Crystals of four elements: selection by formation energy

The question addressed was which of 14 crystals of four elements would have a formation energy of -1.496 eV/atom with a tolerance of 0.090 eV/atom. Calculations with vdW-DF-cx in SIESTA were performed on one candidate at a time.

For each candidate, the mean nearest-neighbour distance obtained in earlier calculations is listed in the table that follows.

| candidate | structure | mean nearest-neighbour distance (Å) |
|---|---|---|
| CaLi4ZnSn2 | R-3m | 2.78 |
| Ge2Sn2Se7S | Cm | 2.61 |
| NbPtTe2S2 | P2/m | 2.57 |
| NbWTe3S | P3m1 | 2.68 |
| Ba2LaRuO6 | P-1 | 2.16 |
| BaCa3Pd2O6 | C2 | 2.13 |
| MgZn2Sn3O6 | P3m1 | 2.10 |
| TiTa2Nb2N5 | R-3m | 2.17 |
| GePbSeS | R3m | 2.83 |
| NbAgSe2O7 | Cmcm | 1.87 |
| ZnAg2SnS4 | I-4 | 2.40 |
| Ga2In2SbAs3 | P3m1 | 2.60 |
| PdPt3Si2Ge2 | Pm | 2.48 |
| WMoBr2N2 | P-6m2 | 2.37 |

The choice of candidates was guided by earlier results for crystals of four elements, in which the formation energy was mostly higher where the mean nearest-neighbour distance was larger. The first candidate was ZnAg2SnS4, whose formation energy came out as -0.503 eV/atom. Being too high, the result led to the choice of MgZn2Sn3O6, a crystal with a smaller mean nearest-neighbour distance of 2.10 Å, which yielded -1.472 eV/atom. The crystal was therefore the one sought, and the search concluded.